Locating the share of Ga replaced by In at which GaS (P6_3/mmc) reaches a set band gap

We search for the share of Ga replaced by In that brings the band gap of GaS (P6_3/mmc) to 0.699 eV, allowing 0.040 eV, using LDA in SIESTA. Before these calculations, all structures were relaxed with a different method, rev-vdW-DF2. The setting can take the values 0, 25, 62.5, 87.5 and 100 %, and runs at intermediate settings are not possible.

We start at 87.5 % and obtain 0.523 eV. Too low, but a single run does not tell us the direction. At 25 % the result is 1.010 eV.

Drawing a straight line through the last two points gives about 65 %. The nearest setting we can use, 62.5 %, yields 0.698 eV. This is within the tolerance, so the search stops here.